Tuning the strain normal to the plane of MgZnO2 (P-6m2) by biaxial strain in the (0001) plane

The aim was to find the biaxial strain in the (0001) plane at which the strain normal to the plane of MgZnO2 (P-6m2) reached 0.8 %, within 0.2 %. This was done with PET-MAD-S 1.6 calculations in UPET. Runs were possible at -2, -1, +1 and +2 % and at no intermediate or further settings.

A first run was made at +1 % and gave -0.8 %. The value so far was too low. Since a crystal that is stretched in a plane usually gets thinner across it, the next run used -1 %, which gave 0.9 %. The run at -1 % gave 0.9 %, which met the target of 0.8 % after two runs in all. Between the runs, an interpolation gave about -0.88 % as the setting for exactly 0.8 %.